### Searching crystals of space group R3 that contain antimony for a chosen minimum optical phonon frequency

The task: find, among 9 crystals of space group R3 that contain antimony, a crystal whose minimum optical phonon frequency equals 53 cm⁻¹ to within 3 cm⁻¹. SevenNet-l3i5 calculations in SevenNet handle one candidate at a time. Earlier calculations supply the bulk modulus for all candidates. We list them in the table below.

| candidate | bulk modulus (GPa) |
|---|---|
| LiTi2SbS6 | 49.6 |
| AlB6Sb7 | 75.3 |
| AlIn6Sb7 | 38.0 |
| PbSb2O6 | 35.6 |
| Pt4Bi7Sb | 87.5 |
| Fe2RuSbO6 | 198.5 |
| AlGa6Sb7 | 27.4 |
| GeSb2O6 | 63.1 |
| Fe2BiSbO6 | 114.7 |

Among crystals of space group R3 that contain antimony, a higher bulk modulus mostly goes with a higher minimum optical phonon frequency, according to earlier results. This guides our choice of candidates.

A first calculation for AlB6Sb7 yields 94 cm⁻¹. Too high, so we turn to a lower bulk modulus and pick AlGa6Sb7 (27.4 GPa). The result is 52 cm⁻¹. That matches the target 53 cm⁻¹ within the tolerance, and the search stops at this crystal after two runs.